The target was a formation energy of -2.784 eV/atom, within 0.100 eV/atom. The candidates were 12 crystals that contain zirconium. I calculated one at a time, with PBEsol in VASP. These are the known mean atomic masses of the candidates:

| candidate | mean atomic mass (u) |
|---|---|
| ZrHfN2 (R3m) | 74.43 |
| ZrHfSi2 (P4/mmm) | 81.47 |
| Zr2SnPb3O9 (P4mm) | 71.12 |
| Sc2Zr2O7 (Fd-3m) | 34.94 |
| BaSrZrSnO6 (I4/mmm) | 53.09 |
| ZrVO4 (Pc) | 34.36 |
| Zr4AlGaC2 (P-6m2) | 60.70 |
| ZrRuPb2O6 (P4/mmm) | 70.27 |
| ZrTi2CN2 (P3m1) | 37.83 |
| SrZrPt2Bi2 (R3m) | 164.49 |
| ZrPd6Si3Ge3 (P-6m2) | 79.38 |
| ZrHfSiC (P4/mmm) | 77.45 |

Earlier results for crystals that contain zirconium show that those with a higher mean atomic mass mostly have a higher formation energy. I used that to pick the next candidate.

1. I started with Sc2Zr2O7, which gave -3.361 eV/atom.
2. That falls short. A crystal with a higher mean atomic mass should help, so I ran BaSrZrSnO6, whose mean atomic mass is 53.09 u. It gave -2.853 eV/atom.

This one fits, so I stopped here.